The question for this entry: at which biaxial strain in the (100) plane does the maximum atomic spin moment of Fe4Ge7Sn (Amm2) reach 1.241 μB, within 0.010 μB? We answer it with PBEsol calculations in VASP. Calculations can be done at -2, -1, 0, +1 and +2 %, and at no other setting.

Starting point: +1 %, which gives 1.303 μB.
Too high, but one point says nothing about the direction. A second run at +2 % gives 1.355 μB.
A linear estimate from the last two runs points to about -0.2 %. We run at the closest available setting, 0 %, and get 1.246 μB.
That meets the target of 1.241 μB within the tolerance, so no further runs are needed.